Which of the crystals that contain silver meets a target mean nearest-neighbour distance?

From a pool of 11 crystals that contain silver, one candidate at a time is calculated with SevenNet-0+D3(BJ) in SevenNet 0.13.0, with the goal of finding a mean nearest-neighbour distance of 2.484 Å to within 0.020 Å. Known values of the mean atomic mass for all candidates are summarised as follows.

| candidate | structure | mean atomic mass (u) |
|---|---|---|
| BaMgAg2P2O8 | P-3m1 | 41 |
| V4Ag2O11 | C2/m | 35 |
| Li2AgF3 | C2/m | 30 |
| AgReO4 | I4_1/a | 60 |
| AgPO3 | Fd-3m | 37 |
| AgBF4 | Cmcm | 32 |
| LiTa2AgO6 | R3 | 57 |
| AgSbO3 | R-3 | 56 |
| LiAgAu2Cl8 | P-1 | 66 |
| VAgO3 | Fd-3m | 41 |
| Ag3Cl2F | I4/mmm | 69 |

Among crystals that contain silver, previous calculations show that a higher mean atomic mass generally accompanies a larger mean nearest-neighbour distance. The selection is informed by this correlation. The first candidate, Li2AgF3, gives a mean nearest-neighbour distance of 2.050 Å. As this falls short of the target, a crystal with a higher mean atomic mass is chosen next: AgSbO3, with 56 u, which gives 2.087 Å. With the value too low, a higher mean atomic mass is sought, and Ag3Cl2F (69 u) is selected. It returns 2.492 Å. As this matches the target within the tolerance, the crystal sought has been found and the search terminates.